We looked for an ionisation energy of 5.94 eV, within 0.07 eV, among 10 single layers that contain bromine. One candidate at a time was calculated with PBE in GPAW. Structural relaxation was carried out earlier with a separate method, PBEsol.

The band gap of each candidate is known from earlier calculations and is listed below.

```
candidate   band gap (eV)
MgHgBr4               2.3
GeIBr                 2.0
CrBr2Cl               1.7
MgCdBr4               3.7
MnCdBr2Cl2            1.9
MnCdBr4               1.6
TiCrBr6               0.2
GeBr2                 2.3
MoTe4Br               1.0
MnCdBr3Cl             1.7
```

Among single layers that contain bromine, a larger band gap mostly goes with a higher ionisation energy, according to earlier results. We use this to guide the search.

MoTe4Br was calculated first and gave an ionisation energy of 5.02 eV. The last result fell short of the target. We therefore moved to a larger band gap and calculated MgHgBr4 (2.3 eV), obtaining 6.87 eV. A straight line through the last two results puts the target at a band gap of about 1.6 eV. Of the remaining candidates, MnCdBr4 comes nearest, at 1.6 eV, and it gave 5.91 eV. It is therefore the crystal that was looked for. The search required three runs.